Which of 13 crystals of three elements has an effective electron mass of 0.14 mₑ? A deviation of up to 0.01 mₑ is accepted. The effective electron mass is computed with AK13 in VASP 6.6.1, for one crystal after another. HSE06 was used for an earlier relaxation of the crystal structures.

The following table lists the minimum direct gap of each candidate. These values come from earlier calculations.

```
candidate  structure  minimum direct gap (eV)
MgSiO3          Cmcm                      6.6
InAlN2          P3m1                      1.8
HgPbS2         P-4m2                      1.8
CaGe2O5         C2/c                      3.8
MgSiO3           R-3                      8.2
GaBiO3            Cm                      4.1
InAlSb2         P3m1                      1.1
HgPbTe2        P-4m2                      1.2
CaSn2O5         C2/c                      2.9
CaPb2O5         C2/c                      1.2
CaSi2O5         C2/c                      6.9
ZnGeO3           R-3                      3.7
AlInAs2         P3m1                      1.6
```

For crystals of three elements, earlier results show a trend. Where the minimum direct gap is larger, the effective electron mass is mostly larger. The choice of candidates follows this trend.

The first calculation is for ZnGeO3. The effective electron mass is 0.30 mₑ.

The result lies above the target. The search moves to a smaller minimum direct gap. The next candidate is InAlSb2, with 1.1 eV. It yields 0.10 mₑ.

A straight line through the last two results puts the target at a minimum direct gap of about 1.6 eV. Among the remaining candidates, AlInAs2 comes nearest, at 1.6 eV. It gives 0.14 mₑ.

This is the crystal the search was looking for. It was found after three runs.